The aim is to find, among 8 crystals of space group P-6m2 that contain sulfur, one with an effective electron mass of 0.39 mₑ, within 0.01 mₑ. Candidates are calculated one at a time with PBE+D3(BJ) in GPAW 26.7.0.

Values of the band gap from earlier calculations are collected below for all candidates.

| candidate | band gap (eV) |
|---|---|
| Ga4SeS3 | 1.29 |
| WMo3Se2S6 | 0.74 |
| Al4Se3S | 1.13 |
| WMoS4 | 0.79 |
| W3MoS8 | 0.81 |
| MgPbSeS | 1.00 |
| Al4SeS3 | 1.25 |
| WMo3S8 | 0.75 |

For crystals of space group P-6m2 that contain sulfur, earlier results indicate that the effective electron mass is mostly smaller where the band gap is larger, which informs the choice of candidate.

The first candidate is Ga4SeS3, with an effective electron mass of 0.18 mₑ.

Too low. Next comes MgPbSeS, whose band gap is smaller at 1.00 eV, and it gives 0.39 mₑ.

This matches the target of 0.39 mₑ within the tolerance, and after two runs the crystal sought has been found.